The task is to identify which of 11 crystals that contain yttrium has a density of states near the Fermi level within 0.020 states/eV per atom of 0.475 states/eV per atom, calculating the density of states near the Fermi level with PBE in VASP for one candidate at a time.

The candidates and their mean nearest-neighbour distances, as obtained in earlier calculations, are as follows.

<table>
<tr><th>candidate</th><th>structure</th><th>mean nearest-neighbour distance (Å)</th></tr>
<tr><td>YHg</td><td>CsCl type</td><td>3.23</td></tr>
<tr><td>YZnIn</td><td>Imma</td><td>2.99</td></tr>
<tr><td>LaY3P4</td><td>I4/mmm</td><td>2.86</td></tr>
<tr><td>YAu2P2</td><td>I4/mmm</td><td>2.62</td></tr>
<tr><td>YRu2P2</td><td>I4/mmm</td><td>2.50</td></tr>
<tr><td>YIn3</td><td>Cu3Au type</td><td>3.29</td></tr>
<tr><td>Y2Ni3AsCl</td><td>R3m</td><td>2.47</td></tr>
<tr><td>YGaSn</td><td>P-62m</td><td>2.82</td></tr>
<tr><td>YAl2Ge2</td><td>P-3m1</td><td>2.64</td></tr>
<tr><td>BaYAg2O5</td><td>P4/mmm</td><td>2.23</td></tr>
<tr><td>YAg3</td><td>Fm-3m</td><td>3.00</td></tr>
</table>

Earlier results for crystals that contain yttrium show that those with a larger mean nearest-neighbour distance mostly have a higher density of states near the Fermi level. This guides the choice of candidates.

The first candidate is YAl2Ge2, with a density of states near the Fermi level of 0.312 states/eV per atom. The result falls short of the target. Moving to a larger mean nearest-neighbour distance, we take LaY3P4 (2.86 Å), which gives 0.099 states/eV per atom. The result for LaY3P4 moved away from the target, against the rule of thumb, so the mean nearest-neighbour distance is not all that counts. The search continues. To bring the value up, YIn3 is chosen for its larger mean nearest-neighbour distance of 3.29 Å. It yields 0.464 states/eV per atom. This crystal fits the requirement within the tolerance, which completes the search after three runs.